Target volume per atom of BaSe (rock salt) and the corresponding biaxial strain in the (001) plane

We require the biaxial strain in the (001) plane that brings the volume per atom of BaSe (rock salt) to 35.23 Å³ (tolerance 0.09 Å³). Runs were made with UPET at the PET-MAD-S 1.6+D3(BJ) level. Calculations can only be run at the following settings: -1.5, -0.75, 0, +0.75 and +1.5 %.

Starting at 0 %, the value obtained is 35.95 Å³. Because stretching a crystal usually gives it more volume, a value that is too high points towards −1.5 %. That setting is run next and yields 35.05 Å³. The results at −1.5 % and 0 % straddle the target. A run at −0.75 %, in between, gives 35.50 Å³. No setting meets the tolerance. The target of 35.23 Å³ lies between the results for −1.5 % and −0.75 %, which are neighbouring settings, but neither is close enough. The nearer is −1.5 %, at 35.05 Å³. A straight line between the two results reaches the target at about −1.20 %.